The aim is to find the share of Zr replaced by Hf at which the shear modulus of ScZr3N (Cmcm) equals 63.49 GPa to within 0.60 GPa. Calculations were performed with PET-OMat-S in UPET. Calculations are available only at 0, 33.3, 66.7, 83.3 and 100 %.

The initial calculation at 33.3 % yields 57.30 GPa. This is below the target. A single run does not show which direction to take, so a second run was made at 66.7 %, giving 62.02 GPa.

From a straight line through the previous two runs, the target is expected at about 77 %. The next run was therefore made at 83.3 % and gives 63.49 GPa. This meets the target: 83.3 %, with 63.49 GPa, after three runs.